Target formation energy within a set of crystals that contain aluminium

This report tracks a search among 14 crystals that contain aluminium for a formation energy of -0.540 eV/atom within 0.100 eV/atom, using MACE-MPA-0 in MACE, one candidate per run.

The volume per atom of each candidate is known from earlier calculations:

```
candidate           volume per atom (Å³)
LiGdAl3 (I4mm)                     19.36
MgTi6AlC2 (P4/mmm)                 14.77
MgAl4PbO8 (F-43m)                  11.02
LuAl3 (P6_3/mmc)                   18.69
Al2TeO2 (I4/mmm)                   14.55
Al4AsP3 (I-42m)                    21.28
Al5Ga (C2/m)                       16.67
Al4Ga3InO12 (R3)                    9.65
AlGa3InBP6 (P1)                    20.00
Al7Co4CuRh2 (Amm2)                 12.40
Al2Ni2CuRu (P-4m2)                 15.42
AlGaCu2S4 (I-4)                    18.99
Al4In3As6P (Cm)                    25.38
Al2PN (R3m)                        15.16
```

Earlier results show that for crystals that contain aluminium the volume per atom and the formation energy mostly rise together: a larger volume per atom, a higher formation energy. The choice follows this rule.

1. Al5Ga comes first and gives 0.008 eV/atom.
2. Since the value is too high, we pick Al2TeO2, whose volume per atom is smaller at 14.55 Å³. The result is -1.864 eV/atom.
3. A straight line through the last two results meets the target at a volume per atom of about 16.05 Å³, so we calculate Al2Ni2CuRu, the nearest remaining at 15.42 Å³, and get -0.006 eV/atom.
4. This is too high, so next is a crystal with a smaller volume per atom: MgTi6AlC2, with 14.77 Å³. It gives -0.477 eV/atom.

This crystal fits the target within tolerance, so the search stops here.